# Control of the mean nearest-neighbour distance of Co2Ni2SiGe3 (Pm) by biaxial strain in the (001) plane

We searched for the biaxial strain in the (001) plane at which the mean nearest-neighbour distance of Co2Ni2SiGe3 (Pm) equals 2.271 Å to within 0.001 Å. All runs used LDA as implemented in CP2K 2026.2. Calculations are available only at -0.8, 0, +0.8 and +1.6 %.

The starting point was 0 %, which gave 2.267 Å. So far the result is too low. It is known that stretching a crystal usually moves its atoms apart. The search therefore moves to +1.6 %. There the value is 2.276 Å. A straight line through the last two runs reaches the target at about +0.71 %. The nearest available setting is +0.8 %, which gave 2.271 Å. This lies within the tolerance of the target value. No further runs are needed.

The following table summarizes every run in the sequence in which it was carried out.

| strain (%) | mean nearest-neighbour distance (Å) |
|---|---|
| 0 | 2.267 |
| 1.6 | 2.276 |
| 0.8 | 2.271 |